At what share of Nb replaced by Ta does the Debye temperature of Nb3AsP2 (Cm) reach 429.01 K, within 2.00 K? Calculations with MACE-MPA-0 in MACE 0.3.16 answer this. Only a limited set of settings is available. It consists of 33.3, 50, 83.3 and 100 %.

We start at 50 %. The result is 463.19 K.

The result is too high. One run says nothing about direction. So 83.3 % is tried. The result is 442.07 K.

Closer, but not there. A run further on, at 100 %, gives 429.65 K.

The result matches 429.01 K within the tolerance. We stop here.